### A search over crystals of four elements for a given band gap

The task is to find, among 12 crystals of four elements, a crystal with a band gap of 3.63 eV, within 0.10 eV. Candidates are calculated one after another with PBEsol+D3(BJ) in SIESTA 5.4.2. The volume per atom of each candidate is known from earlier calculations and is listed in the following table.

| candidate | structure | volume per atom (Å³) |
|---|---|---|
| CsLiSnN2 | P-4m2 | 18.7 |
| MgCd3Se2S2 | R3m | 25.4 |
| MgZnGe2As4 | I-4 | 23.2 |
| Ca3AsPO8 | R3m | 11.6 |
| GaHgSbS | R3m | 26.1 |
| SiGeN2O | Cm | 12.4 |
| Zn2HgTe2Se | P3m1 | 27.7 |
| Mg2Hg2SeS3 | Fmm2 | 24.5 |
| Mg2HgTe2Se | I-4m2 | 30.8 |
| Cd2Hg6SeS7 | Cm | 25.2 |
| Al4GaAs3P2 | I-4m2 | 21.7 |
| SrBiS2F | P4/nmm | 21.9 |

Among crystals of four elements, a larger volume per atom has mostly been found together with a smaller band gap in earlier results. The search makes use of this.

The search opens with Al4GaAs3P2. Its band gap is 1.39 eV. Too low. We move to a smaller volume per atom and take SiGeN2O, whose volume per atom is 12.4 Å³. The result is 3.62 eV. Since this is within the tolerance, this crystal is the one that was looked for.